## Progress report: searching crystals that contain carbon for a chosen elastic constant C11

This search covers 10 crystals that contain carbon. The aim is an elastic constant C11 of 599 GPa, with a tolerance of 10 GPa, and the elastic constant C11 is computed with PET-OMat-S in UPET for one candidate at a time. We start from the volume per atom of each candidate, which earlier calculations provide:

| candidate | structure | volume per atom (Å³) |
|---|---|---|
| Si5C3 | P-43m | 12.704 |
| TaNbC | P3m1 | 14.134 |
| Si7GeC8 | R3m | 10.688 |
| NbW3CN3 | P3m1 | 10.647 |
| Mn3GaC | Pm-3m | 10.997 |
| Hf4Al2CN | P-3m1 | 16.278 |
| ScGa3C3 | P-6m2 | 14.270 |
| Ta2SiC | R-3m | 14.071 |
| Mg4CBr4 | I4/mmm | 20.239 |
| TiNb2CN2 | I4mm | 10.796 |

Among crystals that contain carbon, a larger volume per atom has mostly gone together with a lower elastic constant C11 in earlier results. That trend helps decide which candidate to try next.

1. The search begins with Ta2SiC, with an elastic constant C11 of 255 GPa.
2. Since the value is too low, we picked NbW3CN3, which has a smaller volume per atom of 10.647 Å³. The result is 604 GPa.

The result lies close enough to 599 GPa, which makes this crystal the one we wanted. The search ended after two runs.